We look for the pressure at which the change in volume per atom of HfN (rock salt) reaches -3.173 %, within 0.100 %, and answer this with CHGNet 0.3.0 calculations in the chgnet package. We restrict the search to 2, 4, 6 and 8 GPa, since the setup allows runs at these settings only.

The first run, at 2 GPa, gives -0.900 %. At the outermost setting the first run gives a value that is too high. The remaining candidates all lie on one side, and the next run, with 4 GPa, gives -1.578 %.

Drawing a straight line through the last two results, we expect the target at about 8.7 GPa. The closest setting we can use is 8 GPa, which gives -3.231 %. That meets the tolerance, and the search for -3.173 % ends here.